We want to find the biaxial strain in the (0001) plane at which the maximum atomic spin moment of MnFeCo9Pt (P3m1) comes to 2.98 μB, to within 0.01 μB, using PBE calculations in VASP 6.6.1. The setup allows runs at -2, -1, 0, +1 and +2 % only, and nothing in between.

The first run, at 0 %, gives 3.02 μB.

That is too high, and one run does not tell us which way to go, so we made a second run at -1 %. It gives 2.95 μB. The search ends without a match. The target, 2.98 μB, falls between the results for the neighbouring settings -1 % and 0 %, and both lie outside the tolerance. We report -1 %, with 2.95 μB, as the closest. A linear interpolation suggests the target would be reached at about -0.6 %.